The question was at which strain along [11-20] under uniaxial stress the density of W4Se7S (P3m1) would reach 10.073 g/cm³, within 0.010 g/cm³. Calculations with GFN1-xTB in tblite were used to answer it. No settings other than -3, -2, -1 and 0 % could be used for the runs.

The search began at 0 %, where the value came out at 9.830 g/cm³. The current result was too low. As stretching a crystal usually lowers its density, the setting was moved to -2 %, where the value came out at 9.985 g/cm³. By a linear estimate through the last two points, the target lay at about -3.1 %. At -3 %, the nearest setting that could be used, the result was 10.066 g/cm³. Since the value was within the tolerance, the search concluded, having required three runs in all.